## Finding the biaxial strain in the (100) plane that gives VCoSi (Pnma) the wanted density of states near the Fermi level

Our goal here: a density of states near the Fermi level of 0.690 states/eV per atom for VCoSi (Pnma), within 0.005 states/eV per atom, by choosing the right biaxial strain in the (100) plane. All runs are done with PBE in VASP. You can pick from -3, -2, -1 and 0 %, and no other settings are possible for the runs.

We start at 0 % and get 0.789 states/eV per atom. The first run, at the outermost setting, gave a value that is too high. With that, the search can only move in one direction. Next comes -2 %, with a result of 0.715 states/eV per atom. The linear estimate from the last two runs is about -2.7 %. At -3 %, the nearest available setting, we get 0.688 states/eV per atom. That falls within the tolerance, so the search is finished.